We search among 15 crystals of space group P1 that contain phosphorus for a crystal with a band gap of 1.51 eV, within 0.07 eV. We calculate the band gap for one candidate at a time with PBE in Quantum ESPRESSO 7.5. Earlier calculations provide the formation energy of each candidate, listed in the following table.

| candidate | formation energy (eV/atom) |
|---|---|
| Al7Sb2As2P3 | -0.433 |
| Ga4Sb2AsP | -0.233 |
| GaInP6O18 | -2.059 |
| Al2In4As5P | -0.324 |
| Ni4SbAsP2S4 | -0.309 |
| Ga2In2Sb2AsP | -0.202 |
| Al7Sb3AsP3 | -0.384 |
| Al3GaIn2P2N4 | -0.500 |
| AlGa2In3AsP5 | -0.336 |
| In4Sb2AsP | -0.149 |
| NaAgBi2P4Se12 | -0.262 |
| Al5GaIn6As2P10 | -0.390 |
| AlGaBiP | -0.120 |
| In4As2PN | -0.047 |
| In5BAs4P2 | -0.063 |

The choice of candidates follows a trend seen in earlier results for crystals of space group P1 that contain phosphorus. In these, a higher formation energy usually comes with a smaller band gap.

The first candidate is In4Sb2AsP, whose band gap comes out at 0.00 eV. To bring the value up, we move to Al3GaIn2P2N4, which has a lower formation energy (-0.500 eV/atom). Its result is 1.37 eV. The value falls short of the target. We therefore choose GaInP6O18, whose formation energy is lower at -2.059 eV/atom, and obtain 4.58 eV. After three runs, we close the search without a suitable crystal. To meet the target of 1.51 eV, the crystal needs a formation energy between -2.059 eV/atom and -0.500 eV/atom according to the data and the search rule. No remaining candidate falls in this interval, and Al3GaIn2P2N4 comes closest at 1.37 eV.